**Search among crystals that contain indium for a chosen band gap**

Which of 11 crystals that contain indium has a band gap of 1.47 eV, within 0.09 eV? The band gap is calculated for one candidate at a time with LAK in VASP 6.6.1. Structures were relaxed beforehand with r2SCAN.

For all candidates, the mean atomic mass is known in advance. It is listed here.

| candidate | structure | mean atomic mass (u) |
|---|---|---|
| YSc2In2N5 | C2/c | 47.8 |
| In6Au2Sn | P-3m1 | 133.5 |
| Al3In2Sb2As3 | R3m | 77.9 |
| Ga2InAu2 | P6_3/mmc | 129.6 |
| Li2InAg | F-43m | 59.1 |
| In2Ni3Sb2 | C2/m | 92.7 |
| GaInO3 | R32 | 46.5 |
| Y3InN4 | R-3m | 54.7 |
| AlGaIn2As4 | Cm | 78.3 |
| Ga2In3As3P2 | R3m | 77.1 |
| InCuAgAu | F-43m | 120.8 |

Earlier results for crystals that contain indium show that a higher mean atomic mass mostly goes with a smaller band gap. This guides the choice of candidates. First candidate: YSc2In2N5, with a band gap of 2.13 eV. Above the target. The search turns to Ga2In3As3P2, whose mean atomic mass is 77.1 u, a higher value. Its result is 0.73 eV. A straight line through the last two results puts the target at a mean atomic mass of about 61.6 u. Of the candidates left, Li2InAg comes nearest, with 59.1 u. It gives 0.00 eV. The result for Li2InAg moved away from the target, against the rule of thumb. The mean atomic mass is not all that counts. Being below the target, the result calls for a lower mean atomic mass. The next candidate, Y3InN4 at 54.7 u, gives 1.52 eV. That is close enough to 1.47 eV. This crystal is the one looked for.